Runs with PBEsol in GPAW determine the biaxial strain in the (100) plane at which Al2In4SbAs5 (Cm) has a band gap of 0.157 eV, within 0.006 eV. Runs are possible at -2, -1, 0 and +2 % only.

A first run at -2 % returns 0.172 eV.

The first result, from a setting at the end of the range, lies above the target. The remaining settings all lie on one side, and the search picks -1 % from them. This run returns 0.171 eV.

The last step moved the right way but not far enough, so the next run goes further, to 0 %. It gives 0.155 eV.

This lies within the tolerance, so the search stops here.

Exactly 0.157 eV would follow at about -0.12 %, by interpolation between the runs.

The runs above are summarized in the next table, in the order in which they took place.

\begin{tabular}{lr}
\hline
strain (\%) & band gap (eV) \\
\hline
-2 & 0.172 \\
-1 & 0.171 \\
0 & 0.155 \\
\hline
\end{tabular}